The task was to find which of 8 magnesium-doped crystals that contain sulfur has a change in volume per atom of 1.095 %, within 0.200 %. The change in volume per atom was calculated for one candidate at a time with r2SCAN in the unnamed plane-wave code. Previously calculated distances to the site's neighbours of the candidates are listed below.

```
candidate,crystal structure,defect,mean distance to neighbours (Å)
CdAg2SnSeS3,Cm,"Mg-doped, cell of 32 atoms",2.4998
Co2NiS4,I4_1/amd,"Mg-doped, cell of 28 atoms",2.4466
Cd5HgSe5S,R3,"Mg-doped, cell of 24 atoms",2.5612
Zn2Cd2SeS3,R3m,"Mg-doped, cell of 48 atoms",2.4306
CdS,wurtzite,"Mg-doped, cell of 36 atoms",2.4611
GaCd2CuS4,I-42m,"Mg-doped, cell of 40 atoms",2.4706
Cd6Se5S,R3,"Mg-doped, cell of 24 atoms",2.5747
Ni3S4,Fd-3m,"Mg-doped, cell of 28 atoms",2.3622
```

Previous results for magnesium-doped crystals that contain sulfur had shown that a larger distance to the site's neighbours was mostly accompanied by a smaller change in volume per atom, and the next pick was based on this. A first calculation for Mg-doped Ni3S4 returned 3.842 %. To bring the value down, a larger distance to the site's neighbours was needed. Mg-doped CdS, at 2.4611 Å, was calculated and returned -0.611 %. A straight-line estimate through the two latest results pointed to a distance to the site's neighbours near 2.4232 Å. Among the candidates left, Mg-doped Zn2Cd2SeS3 (2.4306 Å) was closest. Its result was -0.497 %. Result: no crystal found. The rule used for the search, together with the results obtained, indicated a distance to the site's neighbours between 2.3622 Å and 2.4306 Å. None of the candidates not yet tried lay within those limits. The closest was Mg-doped Zn2Cd2SeS3, at -0.497 %. In total, three runs were made.